### Finding the biaxial strain in the (0001) plane that gives TaWMoN3 (R3) the wanted minimum optical phonon frequency

For TaWMoN3 (R3), we look for the biaxial strain in the (0001) plane at which the minimum optical phonon frequency comes to 166.0 cm⁻¹, allowing 1.0 cm⁻¹ either way. We use PBE in the unnamed code for each calculation. One practical point before we go on: calculations can be done only at -1.5, -0.75, 0, +0.75 and +1.5 %.

Our first run is at 0 %. It gives 154.0 cm⁻¹. The result is too low, but a single run does not show which way to move. A second run at +0.75 % gives 148.5 cm⁻¹.

A straight line through the last two runs reaches the target at about -1.64 %. The nearest setting available is -1.5 %, and it gives 165.6 cm⁻¹. This result is within the tolerance, and we are done after three runs.

Here are all the runs from this walkthrough, shown in the order we ran them.

| strain (%) | min. optical phonon at Γ (cm⁻¹) |
|---|---|
| 0 | 154.0 |
| 0.75 | 148.5 |
| -1.5 | 165.6 |